We look for the biaxial strain in the (110) plane at which TiC (rock salt) has a volume per atom of 10.47 Å³. A deviation of up to 0.02 Å³ is accepted. Each run is an rVV10 calculation with VASP. The list of possible settings is fixed: -0.8, 0, +0.8 and +1.6 %. Runs at other settings are not possible.

Starting point: 0 %. This gives 10.34 Å³. The last result is too low. The relevant physics is that stretching a crystal usually gives it more volume. +0.8 % lies on the side this suggests. Its result is 10.46 Å³. That is within the tolerance of the target. The search ends here.